Finding the biaxial strain in the (100) plane at which W3N8 (Cmmm) has the desired density

For W3N8 (Cmmm), the biaxial strain in the (100) plane is sought at which the density equals 8.424 g/cm³ to within 0.010 g/cm³. The calculations use rev-vdW-DF2 in CP2K. Runs can be carried out at the following settings only: -1, -0.5, 0, +0.5 and +1 %.

The first run, at 0 %, gives 8.305 g/cm³.

It is known that stretching a crystal usually lowers its density. With the current value too low, this points to -1 % as the next setting, which gives 8.420 g/cm³. This value meets the tolerance, and no further runs are needed.